### Control of the lattice parameter a of CaCd2P2 (P-3m1) by pressure

The aim was to find the pressure that brings the lattice parameter a of CaCd2P2 (P-3m1) to 4.2834 Å, within 0.0050 Å. The calculations used MACE-MPA-0 in MACE. Only the settings 0, 1.5, 3 and 6 GPa can be computed.

The starting point was 0 GPa, which gave 4.3148 Å.

So far the result is too high. It is known that pressure usually shortens the lattice parameters. The search therefore moves to 1.5 GPa. There the value is 4.2853 Å. This meets the tolerance. In total, the search required two runs.